Which of these 13 crystals that contain calcium has a band gap of 1.98 eV, within 0.10 eV? Each candidate is calculated in turn, with LDA in GPAW. Before these calculations, the structures were relaxed with r2SCAN. Candidates and their known mean atomic mass:

```
candidate    structure  mean atomic mass (u)
SrCaTiSnO6        Pmmm                    39
Sr2CaSe3         P-3m1                    75
CaLiMg3B3N6       R-3m                    17
Sr2CaTe3         P-3m1                   100
Ca4LiB3N6        Im-3m                    20
CaIr2As2        I4/mmm                   115
CaSO4             Cmcm                    23
Ca2As5P             Cm                    61
CaGaPt            Pnma                   102
CaAl6            Pm-3m                    29
CaCuAs        P6_3/mmc                    60
CaCu2O4         I4_1/a                    33
CaCu2GeSe4       I-42m                    69
```

For crystals that contain calcium, a higher mean atomic mass mostly goes with a smaller band gap. We use this to pick the next candidate. Start with CaSO4. Result: 5.98 eV. Too high. Next comes a crystal with a higher mean atomic mass, Sr2CaTe3 (100 u). Result: 1.59 eV. Too low. Next comes a crystal with a lower mean atomic mass, Sr2CaSe3 (75 u). Result: 2.02 eV. This crystal matches the target 1.98 eV. The search stops after three runs.